### Picking from crystals that contain manganese a crystal with the right mean nearest-neighbour distance

Among 14 crystals that contain manganese, the aim was to find one whose mean nearest-neighbour distance is 1.909 Å, give or take 0.030 Å. Each candidate was calculated in turn with PBE, using GPAW. The table below lists each candidate together with its mean atomic mass, known beforehand.

```
candidate             mean atomic mass (u)
KMnI3 (P6_3/mmc)                        95
MnF2 (rutile)                           31
MnBe12 (I4/mmm)                         13
TiVMn (Imma)                            51
MnMo (CsCl type)                        75
MnHgPI (P3m1)                          103
LuMn6Ge2Sn4 (P6/mmm)                    87
MnO2 (Fd-3m)                            29
Mn2WSn (Heusler)                       103
Mn3HgTe4 (P-3m1)                       109
MnGaPt (P6_3/mmc)                      107
MnNiRhPb (F-43m)                       106
MnNi (R-3m)                             57
VMnAlC (P-6m2)                          36
```

Among crystals that contain manganese, a higher mean atomic mass usually goes with a larger mean nearest-neighbour distance, at least in earlier results. That steered which candidates I picked.

The search began with KMnI3, giving 3.132 Å. Being above the target, this pointed towards a lower mean atomic mass, so I took MnO2 next, with a mean atomic mass of 29 u, and got 1.929 Å. This crystal fits the target, so no further candidates needed checking.